## Setting the density of Sr2TiO4 (I4/mmm) by variation of biaxial strain in the (110) plane

Target for this series: a density of 4.824 g/cm³ for Sr2TiO4 (I4/mmm), within 0.010 g/cm³, by adjusting the biaxial strain in the (110) plane. Calculations are done with PW91 in SIESTA. The accessible settings are limited to -2, -1, 0, +1 and +2 %, and the answer is therefore confined to these values.

The initial run at 0 % returned 4.888 g/cm³. It is known that stretching a crystal usually lowers its density. As the present value is too high, the search moved to +1 %, which gave 4.819 g/cm³. The result agrees with the target of 4.824 g/cm³ within the tolerance, so no further runs are needed. The search took two runs.